Ta3Nb3V2N8 (P3m1): adjusting biaxial strain in the (0001) plane to reach a set density

We looked for the biaxial strain in the (0001) plane at which Ta3Nb3V2N8 (P3m1) has a density of 10.333 g/cm³, to within 0.020 g/cm³, using MACE-MPA-0 in MACE. Runs were only possible at -2.4, -1.6, -0.8 and 0 %.

At 0 %, the first calculation gave 10.282 g/cm³. Because stretching a crystal usually lowers its density and the last result was too low, the next setting followed directly: −1.6 %. Its run gave 10.523 g/cm³.

The results at −1.6 % and 0 % bracketed the target. A run at −0.8 %, in between, gave 10.403 g/cm³. No setting met the target. −0.8 % and 0 % are neighbours among the available settings and their results bracket 10.333 g/cm³, but neither was within the tolerance. The closest was 0 %, with 10.282 g/cm³. A straight line between the two results reaches the target at about −0.34 %.